This search goes through 10 films with (10-10) faces looking for an ionisation energy of 4.7 eV, within 0.1 eV. We run HSE06 in VASP 6.6.1 on one candidate at a time. All geometries come from an earlier relaxation with PBEsol. Here is the band gap of every candidate, as found in earlier calculations.

| candidate | crystal structure | film | band gap (eV) |
|---|---|---|---|
| Ge(10-10) | P6_3/mmc | 3.5 Å, H-capped | 2.2 |
| Cd4Se3S(10-10) | – | 15 Å, S at the surface | 2.1 |
| Zn3TeS2(10-10) | – | 10 Å, Te at the surface | 1.8 |
| BN(10-10) | wurtzite | 13.2 Å | 5.3 |
| BP(10-10) | wurtzite | 8.3 Å | 1.4 |
| GaSb(10-10) | wurtzite | 14.9 Å | 1.0 |
| Sc5AlN6(10-10) | P31m | 5.4 Å | 1.8 |
| ZnO(10-10) | wurtzite | 11.2 Å | 2.5 |
| CdSe(10-10) | wurtzite | 11.2 Å | 2.1 |
| GaInO3(10-10) | P6_3/mmc | 11.5 Å | 2.5 |

Earlier results for films with (10-10) faces show that those with a larger band gap mostly have a higher ionisation energy. We use this to guide the choice.

The first candidate is Ge(10-10), and it gives 5.2 eV.

The result is above the target, so the next pick has a smaller band gap. That is Zn3TeS2(10-10), with 1.8 eV, and it gives 4.8 eV.

That matches the target of 4.7 eV, so this crystal is our answer and the search is done.